Problem: at which pressure does the volume per atom of NbVN2 (P3m1) reach 11.920 Å³, within 0.010 Å³? Calculations with r2SCAN in VASP answer this. Results can be obtained for 0, 1.5, 3 and 6 GPa, and for no other settings.

At 0 GPa, the first run gives 11.986 Å³.

Here the value is too high. It is known that pressure lowers the volume per atom, so 3 GPa is chosen next. The run gives 11.841 Å³.

Drawing a straight line through the last two results puts the target at about 1.4 GPa, so 1.5 GPa is run next and gives 11.914 Å³.

This is within the tolerance, so the search ends here.